Calculations with PET-OMAD-S+D3(BJ), performed in UPET, are used to locate the strain along [0001] under uniaxial stress at which ZnGeN2 (R3m) has a volume per atom of 11.40 Å³, within 0.01 Å³. Within this study, a crystal can be computed at -2, -1, 0, +1 and +2 % only.

Starting at 0 % gives a value of 11.27 Å³. It is well established that stretching a crystal usually gives it more volume. As the current result was too low, the setting +1 % was the sensible next choice, and it returned 11.34 Å³.

A straight line through the last two runs reaches the target at about +1.9 %. The nearest available setting is +2 %, which gives 11.40 Å³. This meets the target within the tolerance, and three runs were needed in all.